Selecting a crystal by density among crystals of space group C2/m that contain nitrogen

Among 17 crystals of space group C2/m that contain nitrogen, a crystal with a density of 5.870 g/cm³, within 0.100 g/cm³, is sought. Each density comes from a PET-MAD-S 1.6+D3(BJ) calculation in UPET 0.3.1, done one candidate after another.

Below, the known mean atomic mass is given for each candidate.

| candidate | mean atomic mass (u) |
|---|---|
| ScAlN2 | 24.99 |
| TaNO | 70.32 |
| YSc2InN4 | 43.71 |
| Sc2Al2InN5 | 32.87 |
| Sr2InSbN4 | 58.48 |
| Sc5GaN6 | 31.55 |
| Y6AlInN8 | 49.21 |
| Sr2TaInN4 | 65.88 |
| YSc4N5 | 33.88 |
| Y2ScInN4 | 49.20 |
| Sc5AlN6 | 27.98 |
| Y6ScAlN8 | 44.84 |
| Y2Sc5N7 | 35.76 |
| LaYN2 | 63.96 |
| Y2Sc2InN5 | 45.26 |
| Y2Sc3N5 | 38.27 |
| Sc4AlN5 | 27.68 |

Among crystals of space group C2/m that contain nitrogen, a higher mean atomic mass has mostly gone with a higher density in earlier results. The search uses this as a guide. Sr2TaInN4 is the first candidate. Its density is 7.887 g/cm³. YSc2InN4 follows, as its mean atomic mass of 43.71 u is lower and the last result was too high. The result is 5.874 g/cm³. The search is complete, since this crystal's result is within the tolerance.